Search over pressure for a prescribed volume per atom of Sc2AlIn3N6 (P1)

Objective: find the pressure at which the volume per atom of Sc2AlIn3N6 (P1) reaches 14.06 Å³ within 0.04 Å³. Each run is a PBE calculation in VASP. Runs are available only at the following settings: 0, 2.5, 5 and 7.5 GPa.

At 0 GPa, the calculated value is 14.55 Å³.

As pressure lowers the volume per atom, a value that is too high indicates on which side to continue. The next run uses 2.5 GPa and yields 14.29 Å³.

Assuming a linear dependence between the last two runs gives 4.7 GPa. The closest setting available, 5 GPa, yields 14.06 Å³.

This meets the target within the tolerance, which concludes the search.